Our target is an isotopically pure lattice thermal conductivity at 300 K of 30.4 W/(m K) for AlF3 (R-3c), with a tolerance of 0.5 W/(m K). The quantity to vary is the pressure. Calculations are done with PET-MAD-S 1.6+D3(BJ) in UPET. The allowed settings are 0, 2.5, 5 and 10 GPa, and no others.

A first calculation at 0 GPa yields 20.4 W/(m K). A first result below the target at the outermost setting leaves only one direction open. The search therefore turns to 5 GPa and finds 26.6 W/(m K). A straight line through the last two runs reaches the target at about 8.1 GPa. The nearest available setting is 10 GPa. It gives 30.2 W/(m K). The tolerance is met. The search took three runs.

Here are all the runs in a single table. The rows follow the sequence of the work.

```
pressure (GPa)  lattice thermal conductivity at 300 K, single isotopes (W/(m K))
0                                                                           20.4
5                                                                           26.6
10                                                                          30.2
```